**Searching crystals of space group Pmc2_1 for a target effective electron mass**

Among 14 crystals of space group Pmc2_1, one is sought whose effective electron mass is 1.64 mₑ within 0.03 mₑ. Calculations with LDA in VASP are run on one candidate after another. From earlier calculations, we already know the band gap of every candidate. The table lists them.

| candidate | band gap (eV) |
|---|---|
| SrPbO2 | 1.1 |
| NaGe3P3 | 0.9 |
| LaAgI4 | 1.7 |
| SiGeSn2N4 | 0.6 |
| Cs2SnPbI6 | 2.0 |
| CsGe3P3 | 0.6 |
| LiGe3P3 | 0.6 |
| LiLaI4 | 2.1 |
| GaAlP2 | 1.3 |
| InAlN2 | 1.5 |
| AlInP2 | 1.4 |
| Cs2GePbI6 | 2.0 |
| GaInN2 | 0.6 |
| KGe3P3 | 0.9 |

The choice is guided by earlier results for crystals of space group Pmc2_1. There, crystals with a larger band gap mostly had a larger effective electron mass.

The first candidate is LaAgI4. Its effective electron mass comes out at 0.90 mₑ.

The value falls short, so we pick LiLaI4, with a larger band gap of 2.1 eV. Its result is 1.66 mₑ.

This is the crystal we were looking for, so the search stops here.